The target is a mean nearest-neighbour distance of 2.598 Å for Ga2TeS (Fmmm), with a tolerance of 0.002 Å. The setting varied is the pressure. Each run uses r2SCAN in VASP 6.6.1. Calculations are available only at 0, 1.5, 3 and 4.5 GPa.

At 0 GPa, the first run gives 2.616 Å. A result that is too high calls for a change of setting. The change is chosen because pressure usually brings the atoms closer together. 3 GPa is taken next. It yields 2.594 Å. Between 0 GPa and 3 GPa the value passes the target. The next run is placed at 1.5 GPa. It gives 2.604 Å. The search ends without a match. The results for the adjacent settings 1.5 GPa and 3 GPa bracket the target of 2.598 Å. Both miss the tolerance. The nearer result is 2.594 Å, from 3 GPa. A straight line between them crosses the target at about 2.4 GPa.